# Tuning the transverse strain of ZnS (zinc blende) by strain along [111] under uniaxial stress

At which strain along [111] under uniaxial stress does ZnS (zinc blende) have a transverse strain of 0.34 %, to within 0.03 %? We address this with AM05 calculations in SIESTA. Calculations could be carried out at -1, -0.5, +0.5 and +1 % and at no other settings.

Run one is at +0.5 %, with a result of −0.12 %. The result so far is too low. It is known that a crystal that is stretched in one direction usually shrinks across it. The next run therefore uses −0.5 %. It gives 0.16 %. A linear estimate from the last two points puts the target near −1.14 %. We run at −1 %, the closest setting available. The result is 0.33 %. The result falls within the tolerance. In total, the search took three runs.

The following table repeats each run from the text above in sequence.

```json
[
  {"strain (%)": 0.5, "transverse strain (%)": -0.12},
  {"strain (%)": -0.5, "transverse strain (%)": 0.16},
  {"strain (%)": -1, "transverse strain (%)": 0.33}
]
```